What biaxial strain in the (110) plane gives ZrTiN2 (P4/mmm) the wanted Fermi velocity

Target for ZrTiN2 (P4/mmm): a Fermi velocity of 7.065 ×10⁵ m/s, within 0.020 ×10⁵ m/s. I vary the biaxial strain in the (110) plane and calculate each setting with PBE in CP2K. My calculations are restricted to -1, -0.5, 0, +0.5 and +1 %, so the answer has to come from those runs.

I start at 0 %, which gives 7.262 ×10⁵ m/s. That is too high, and one run does not tell me which way to move, so I try -1 % next. It gives 7.413 ×10⁵ m/s. Drawing a straight line through the last two results, I expect the target near +1.30 %. I run the closest setting, +1 %, and get 7.076 ×10⁵ m/s. Close enough to 7.065 ×10⁵ m/s. I stop the search after three runs.

Table of all runs so far, in the order made:

| strain (%) | mean Fermi velocity (×10⁵ m/s) |
|---|---|
| 0 | 7.262 |
| -1 | 7.413 |
| 1 | 7.076 |